For CoIrSi2 (P2_1), the strain along [100] under uniaxial stress is varied until the uniaxial stress is -2.40 GPa within 0.40 GPa. All runs use PBEsol in VASP. Runs are possible only at the following settings: -2, -1, +1 and +2 %.

Starting at +1 % gives 1.97 GPa.

So far the result is too high, and because more stretching needs more tensile stress, the search moves to -2 %: -4.70 GPa.

A linear estimate through the last two results gives about -1.0 %. Nearest available is -1 %: -2.23 GPa.

This meets the target within the tolerance. The search ends after three runs.